At which strain along [0001] under uniaxial stress does the minimum direct gap of CdPbSeS (R3m) hit 0.94 eV, within 0.01 eV? We find out by running PBEsol calculations in GPAW. The choice is restricted to the settings we can actually run, which are -2, -1, 0, +1 and +2 %.

We start at 0 % and get 0.86 eV.

This falls short of the target, but from one run the direction is unclear. A run at -1 % gives 0.82 eV.

The straight line through the two most recent runs hits the target around +2.0 %. At +2 %, the nearest available setting, we get 0.94 eV.

Close enough to the target of 0.94 eV, so we are done after three runs.